At which biaxial strain in the (110) plane does the Fermi velocity of Al2Pt (antifluorite) come to 9.667 ×10⁵ m/s, to within 0.020 ×10⁵ m/s? This is answered here by PBEsol calculations using the unnamed plane-wave code. Only the settings 0, +1.5, +3 and +4.5 % can be used for runs.

At 0 %, a value of 9.924 ×10⁵ m/s is obtained. The first run was made at an extreme of the available settings, and the value obtained was too high. Only the settings on one side therefore remain, and +3 % is taken next. It gives 9.656 ×10⁵ m/s. The result agrees with the target, 9.667 ×10⁵ m/s, to within the tolerance. The search is therefore stopped.